**Finding the right biaxial strain in its plane for a target film height of WMoTe4 (single layer)**

Using SevenNet-l3i5 in SevenNet 0.13.0, we search for the biaxial strain in its plane that gives WMoTe4 (single layer) a film height of 4.09 Å, within a tolerance of 0.01 Å. Calculations can be done at 0, +1, +2 and +4 % and at no other settings.

The first run, at +4 %, gives 4.02 Å.

We started at the edge of the range and landed too low. From here the search can only go one way, so we try +1 %. This gives 4.12 Å.

From a linear estimate, the target should lie near +1.9 %. The closest setting available is +2 %, giving 4.09 Å.

This lands close enough to 4.09 Å, and we stop.

For reference, every run from this section is collected in the following table, from first to last.

| strain (%) | height (Å) |
|---|---|
| 4 | 4.02 |
| 1 | 4.12 |
| 2 | 4.09 |